### Biaxial strain in the (0001) plane needed for a chosen in-plane stress in TaCuN2 (R-3m)

For TaCuN2 (R-3m), I need the biaxial strain in the (0001) plane that brings the in-plane stress to 4.6 GPa, within 1.0 GPa. The runs use r2SCAN in VASP. My choice is limited to -2.4, -1.2, +1.2 and +2.4 %.

The first run, at −1.2 %, gives −5.3 GPa. So far the result is too low. I know that more stretching needs more tensile stress. That points to +2.4 %, and there I got 9.2 GPa. A linear estimate gives about +1.3 %. I take +1.2 %, the nearest setting, and get 4.8 GPa. This result is within the tolerance, so no further runs are needed.